Matching a target minimum direct gap among crystals that contain lead

Among 10 crystals that contain lead, one with a minimum direct gap of 2.14 eV, within 0.10 eV, was sought. Candidates were calculated one after another with HSE06, using the unnamed plane-wave code. Below, each candidate is listed with its volume per atom, taken from earlier calculations.

| candidate | structure | volume per atom (Å³) |
|---|---|---|
| SnPbO3 | R3m | 13.79 |
| ScTaPb2O6 | P2_1/c | 13.31 |
| HgPb2SeS2 | P-3m1 | 25.36 |
| Pb7Se2S5 | C2/m | 27.36 |
| Ba4PbO5 | I4/m | 20.40 |
| SnPb3S4 | C2/m | 26.08 |
| BaHf2PbO6 | Imm2 | 14.47 |
| CdSnPb2Se4 | R3m | 27.18 |
| Sr3PbO4 | Pm-3m | 17.22 |
| Pb5SeS4 | C2/m | 27.12 |

The choice of candidates followed earlier results for crystals that contain lead, in which a larger volume per atom mostly came with a smaller minimum direct gap. For the first candidate, SnPbO3, the result was 4.04 eV. Since the value exceeded the target, the next candidate was Sr3PbO4, with a larger volume per atom of 17.22 Å³. Its result was 2.17 eV. With this result the crystal sought was found, and no further candidates were calculated.